This section determines the biaxial strain in the (0001) plane at which the mean nearest-neighbour distance of La (P6_3/mmc) reaches 3.625 Å, within 0.002 Å. The answer is obtained from PBEsol calculations in the unnamed code. The available runs are restricted to the settings -2, -1, 0, +1 and +2 %.

The search starts at -2 %, where the result is 3.584 Å. The last value was too low. Because stretching a crystal usually moves its atoms apart, the search continued at -1 %, where the value is 3.613 Å. The last change went the right way but fell short, so the next run is made further on, at +1 %. It gives 3.625 Å. With this result the target of 3.625 Å is met within the tolerance, and the search ends.